The pressure at which TaNb2N3 (C2/m) reaches a target lattice parameter b

Runs with PET-OMat-S in UPET are used to find the pressure at which TaNb2N3 (C2/m) has a lattice parameter b of 3.1021 Å, to within 0.0030 Å. Calculations are available only at the following settings: 0, 5, 10 and 15 GPa.

A first calculation at 0 GPa gives 3.1349 Å. As the result to date is too high, and because pressure usually shortens the lattice parameters, the search moves to 10 GPa. This gives 3.1005 Å. The result agrees with the target of 3.1021 Å within the tolerance, so the search stops here. An interpolation between the runs places exactly 3.1021 Å at about 9.53 GPa.